The question here is which biaxial strain in the (100) plane brings the density of W2SeS3 (Cm) to 8.348 g/cm³ within 0.020 g/cm³. It is answered with PBE+D3(BJ) calculations in GPAW 26.7.0. At settings other than -2, -1, 0, +1 and +2 %, no runs could be done.

We start at -2 %, which gives 8.601 g/cm³.

Up to this point the value was too high. It is known that stretching a crystal usually lowers its density, so the search moved to -1 % and obtained 8.473 g/cm³.

From a straight line through the last two runs, the target should be reached near 0.0 %. The run at 0 %, the nearest available setting, gives 8.349 g/cm³.

The difference from the target is within the tolerance, and the search was complete after three runs.